## Searching crystals that contain germanium for a wanted band gap

Here we search 11 crystals that contain germanium for one whose band gap comes to 1.45 eV within 0.09 eV. Calculations with SCAN in VASP are run for one candidate at a time. Keep in mind that a different method, PBEsol, was used to relax the crystal structures before these calculations were done.

To guide the search, we can use the mean atomic mass of each candidate, which is already known and given in the table.

```
candidate    structure  mean atomic mass (u)
SiGeO4          P2_1/c                 27.45
IrSiGe        P6_3/mmc                 97.64
InAgGe2O6          R-3                 46.39
AlCu6Ge           Pmm2                 60.11
Si8GeSnC10          Pm                 26.81
TiGeO4          P2_1/c                 30.75
HfSi2GeO8        I-4m2                 36.27
PdPt3Si2Ge2         Pm                111.64
NiPt3Si2Ge2         Pm                105.67
Co3PtSiGe3          Pm                 77.23
Fe4Si3Ge            R3                 47.53
```

A useful guide here comes from earlier results for crystals that contain germanium. In these, a higher mean atomic mass is mostly found together with a smaller band gap, and we chose candidates accordingly.

1. First we calculate Fe4Si3Ge, which gives 0.38 eV.
2. The result is below the target. Following the rule of thumb, we turn to a lower mean atomic mass and try Si8GeSnC10 (26.81 u), which gives 1.45 eV.

This crystal is therefore the one we set out to find, with 1.45 eV as the target, and no further candidates needed checking.